## SnS (Pnma): setting the uniaxial stress by varying the strain along [001] under uniaxial stress

The aim is to find the strain along [001] under uniaxial stress that brings the uniaxial stress of SnS (Pnma) to 0.47 GPa, with a tolerance of 0.06 GPa. Runs were done with PBEsol in CP2K 2026.2. Apart from -2, -1, +1 and +2 %, no settings are accessible to the runs.

The initial run was done at −2 % and yields −0.62 GPa.
The value so far is too low. Since more stretching needs more tensile stress, the next run uses −1 %, which gives −0.30 GPa.
A straight line through the last two runs reaches the target at about +1.4 %. The nearest available setting is +1 %, which gives 0.27 GPa.
The linear estimate based on the last two points is about +1.7 %. Since +2 % is the nearest setting that can be used, it was run next and yields 0.50 GPa.
The target of 0.47 GPa is thus met within tolerance, and the search stops here.

For reference, the complete set of runs is given below, in the order in which they were performed.

```
strain (%)  uniaxial stress (GPa)
−2                          −0.62
−1                          −0.30
1                            0.27
2                            0.50
```